## Matching a required maximum zone-centre phonon frequency without LO shift within a set of crystals that contain lithium

For 10 crystals that contain lithium, the aim is to find one with a maximum zone-centre phonon frequency without LO shift of 1855 cm⁻¹ (tolerance 30 cm⁻¹). The maximum zone-centre phonon frequency without LO shift was obtained one candidate at a time, using PBE in GPAW. Earlier calculations provide mean nearest-neighbour distance for all candidates, as summarised below.

| candidate | mean nearest-neighbour distance (Å) |
|---|---|
| KLiPdBr4 (Pmmm) | 2.7027 |
| Li2CuTeS3I (Cm) | 2.4248 |
| LiZnAs (half-Heusler) | 2.5857 |
| LiBS2 (R3m) | 1.9757 |
| LiMg2Pt (Heusler) | 2.7851 |
| KLiTe2 (P6_3/mmc) | 3.0514 |
| LiAl2Rh (Heusler) | 2.6197 |
| LiSbTeSe (P3m1) | 2.9030 |
| NaLiTe2 (P6_3/mmc) | 2.9792 |
| NaLiC2 (Imm2) | 1.8257 |

Previous results on crystals that contain lithium were used as a guide. For these, a larger mean nearest-neighbour distance has mostly been accompanied by a lower maximum zone-centre phonon frequency without LO shift.

The search begins with LiMg2Pt. Its maximum zone-centre phonon frequency without LO shift comes out as 357 cm⁻¹. To bring the result up, NaLiC2 was tried, having a smaller mean nearest-neighbour distance of 1.8257 Å. It gives 1874 cm⁻¹. This crystal meets the tolerance and is the one that was looked for.